Choosing among crystals of space group I-4m2 to match a set band gap

Using r2SCAN+D4 in VASP 6.6.1, we look through 11 crystals of space group I-4m2 one by one for a band gap of 0.86 eV, within 0.06 eV. Before these calculations, all structures had been relaxed using r2SCAN. The following table lists the candidates together with their mean atomic mass, known beforehand.

| candidate | mean atomic mass (u) |
|---|---|
| Al2InSb3 | 89.01 |
| AlIn2Bi2P | 117.59 |
| Ga2InBi2P | 117.20 |
| In3SbP2 | 88.03 |
| ZnCd2SeS2 | 72.22 |
| Zn2Cd3Te4Se | 105.74 |
| Ga2InAs2P | 72.51 |
| MgZn4O5 | 36.58 |
| Ga3Sb2As | 87.94 |
| Cd3Hg2Te4Se | 132.78 |
| In3AsP2 | 80.22 |

In earlier work on crystals of space group I-4m2, the band gap has generally been smaller where the mean atomic mass is higher, so we pick candidates with that in mind.

Starting with In3AsP2, the result is 0.68 eV. The value falls short of the target, which points to a lower mean atomic mass. The next candidate is Ga2InAs2P, with 72.51 u, giving 0.84 eV. This is the crystal in question, found after two runs.